**Screening films with (100) faces for electron affinity**

Calculations with LAK in VASP, carried out for one candidate at a time, are used to find which of 11 films with (100) faces has an electron affinity of 3.19 eV within 0.10 eV. All structures had been relaxed with PBEsol prior to the calculations reported here.

Each candidate's band gap has been determined in earlier calculations. The values are as follows.

\begin{tabular}{lrrr}
\hline
candidate & crystal structure & film & band gap (eV) \\
\hline
CaMnO3(100) & Pnma & 5.3 Å & 1.386 \\
SiGeO4(100) & Pmn2\_1 & 8.3 Å & 1.919 \\
BaHCl(100) & – & 9 Å, Ba at the surface & 4.154 \\
AlIn2P3(100) & I-4m2 & 8.1 Å & 1.796 \\
Be4CdSe5(100) & I-4m2 & 7.4 Å & 2.266 \\
SiGe5(100) & Imm2 & 8.0 Å, H-capped & 1.722 \\
ZrHfO4(100) & Pmmn & 7.1 Å & 4.092 \\
NaNO2(100) & Imm2 & 7.1 Å & 2.898 \\
PbCl2(100) & Pnma & 15.1 Å & 3.351 \\
LaCuSeO(100) & P4/nmm & 8.0 Å & 1.671 \\
GaInS2(100) & Pmn2\_1 & 3.8 Å & 1.550 \\
\hline
\end{tabular}

In earlier work on films with (100) faces, crystals with a larger band gap were mostly found to have a smaller electron affinity. The search uses this tendency to select candidates.

The search begins with PbCl2(100), whose electron affinity comes out as 2.63 eV. As the result falls short of the target, the next candidate has a smaller band gap. This is NaNO2(100), at 2.898 eV, which gives 3.01 eV. This is too low, so a crystal with a smaller band gap is taken next: Be4CdSe5(100), whose band gap is 2.266 eV. It gives 3.13 eV. This crystal is therefore the one sought, and the search ends.